Screening of crystals of space group I4_1/amd for a given formation energy

This section searches 9 crystals of space group I4_1/amd for a formation energy of -1.4352 eV/atom ± 0.0400 eV/atom. Calculations use r2SCAN in GPAW 26.7.0, one candidate at a time. Known values of mean atomic mass for all candidates:

| candidate | mean atomic mass (u) |
|---|---|
| ZrSe2 | 83.06 |
| YVS4 | 44.68 |
| CdFe2O4 | 41.16 |
| HfSiSe4 | 87.08 |
| ZrS2 | 51.78 |
| Mn3GaCo4 | 58.78 |
| TiS2 | 37.33 |
| LiBiTe2 | 117.78 |
| Cu2PbO2 | 73.26 |

In earlier results for crystals of space group I4_1/amd, mean atomic mass and formation energy mostly rise together: a higher mean atomic mass means a higher formation energy. This informs which candidate is tried.

First calculated: Mn3GaCo4, with a formation energy of -0.1944 eV/atom. Above target. A candidate with a lower mean atomic mass is taken: CdFe2O4, mean atomic mass = 41.16 u, giving -1.4992 eV/atom. A straight line through the last two results puts the target at a mean atomic mass of about 42.02 u. Of the candidates left, YVS4 comes nearest, at 44.68 u, and it gives -1.4727 eV/atom. The result matches -1.4352 eV/atom, so this crystal is the one sought. The search ends after three runs.